For Si4SnC5 (I-4m2), the question was at which pressure its density would equal 4.37 g/cm³, to within 0.02 g/cm³. Runs with GFN1-xTB in tblite 0.8.0 were made to answer it. Runs were possible at 0, 5, 10 and 15 GPa and at no intermediate or further settings.

A first run was made at 0 GPa and gave 4.15 g/cm³. At this stage the result was too low. It is known that pressure raises the density, so the search moved to 5 GPa. There the value was 4.25 g/cm³. A straight line through the last two runs reached the target at about 11.0 GPa. The nearest available setting was 10 GPa, which gave 4.34 g/cm³. Continuing in the same direction as the last step, a run at 15 GPa gave 4.43 g/cm³. Although the target of 4.37 g/cm³ fell between the results for the neighbouring settings 10 GPa and 15 GPa, both missed it by more than the tolerance. The best of them was 10 GPa, which gave 4.34 g/cm³. A linear estimate put the target at about 11.7 GPa.